**Locating a specified volume per atom among crystals of space group Pmmm**

This memo records a search among 13 crystals of space group Pmmm for a volume per atom of 13.514 Å³ within 0.500 Å³, calculating one candidate at a time with PBEsol in VASP 6.6.1. The mean atomic mass of each candidate is already known and is listed below.

| candidate | mean atomic mass (u) |
|---|---|
| TiCuPtRu | 101.9 |
| Hf3SnO8 | 65.2 |
| Ba2AuSbS4 | 90.2 |
| HfGeSn2O8 | 51.4 |
| InCuAgIr | 119.6 |
| HfTiSiSnO8 | 41.8 |
| TiNb2WO8 | 45.5 |
| Sc2ZrAs2S2 | 56.4 |
| HfSi2GeO8 | 36.3 |
| YScInN3 | 48.5 |
| TiCrCN | 31.5 |
| FeCoPdRh | 81.0 |
| TiSi3O8 | 21.7 |

For crystals of space group Pmmm, earlier results show that those with a higher mean atomic mass mostly have a larger volume per atom. The next candidate is chosen on this basis.

The search starts with InCuAgIr, which gives 15.371 Å³.

The last value is too high. Moving to a lower mean atomic mass, the next candidate is TiCuPtRu, with 101.9 u. It gives 13.565 Å³.

This is the crystal sought, and the search ends.